Finding the right biaxial strain in the (0001) plane for the strain normal to the plane of Si6GeC5 (P31m)

We looked for the biaxial strain in the (0001) plane that brings the strain normal to the plane of Si6GeC5 (P31m) to -0.22 %, with a tolerance of 0.04 %, using PET-OMat-S in UPET 0.3.1. The calculations could be done at -2, -1, +1 and +2 % only.

At -2 %, the result is 0.39 %. So far the value is too high. We know that a crystal that is stretched in a plane usually gets thinner across it, so the next step was +1 %, which gave -0.19 %. This meets the target of -0.22 % within the tolerance, which ends the search.